Goal: find the strain along [100] under uniaxial stress at which the density of WMoSi3Ge (Amm2) reaches 8.49 g/cm³, within 0.01 g/cm³. Calculations with MACE-MPA-0 in MACE answer this. The settings open to us are limited to 0, +1, +2 and +3 %.

At 0 % the result is 8.67 g/cm³. Next run: +1 %, chosen because the value is too high and stretching a crystal usually lowers its density. It gives 8.61 g/cm³. Drawing a straight line through the last two results puts the target near +3.0 %. Next run at +3 %, the nearest available, gives 8.49 g/cm³. The search ends with this run, as the result lies within the tolerance.